The task is to find the pressure that brings the lattice parameter a of LiInPI (R3m) to 4.057 Å, within 0.003 Å. Each run uses PBEsol in GPAW 26.7.0. Only the settings 0, 0.5, 1 and 2 GPa are available for this search.

A first run at 0.5 GPa returns 4.040 Å. The value so far is too low. Since pressure usually shortens the lattice parameters, the search moves to 0 GPa, which gives 4.058 Å. The value falls within the tolerance of the target, which ends the search.